### Adjusting strain along [010] under uniaxial stress to reach a target mean nearest-neighbour distance for CoCuSb6 (Pmn2_1)

We sought the strain along [010] under uniaxial stress at which the mean nearest-neighbour distance of CoCuSb6 (Pmn2_1) reaches 2.642 Å, within 0.001 Å, using PBE+D3(BJ) calculations in VASP. Runs are available at 0, +1.5, +3 and +4.5 % and at no other settings.

The first run, at 0 %, gives 2.625 Å. The value obtained so far is too low. Since stretching a crystal usually moves its atoms apart, the next run was made at +3 %, which gives 2.642 Å. This meets the target within the tolerance, and the search is therefore complete.